We want to find the biaxial strain in the (0001) plane at which Ga3As2P (P3m1) has a volume per atom of 23.099 Å³, give or take 0.030 Å³. To get there we run PBE calculations in VASP 6.6.1. The settings we can run are 0, +0.5, +1 and +1.5 %, and those are the only ones available to us.

We begin at +0.5 %, which gives 22.913 Å³. Here the physics tells us where to go: stretching a crystal usually gives it more volume. Our value is too low, so we step to +1 % and get 23.095 Å³. That is within the tolerance, and the search stops after two runs.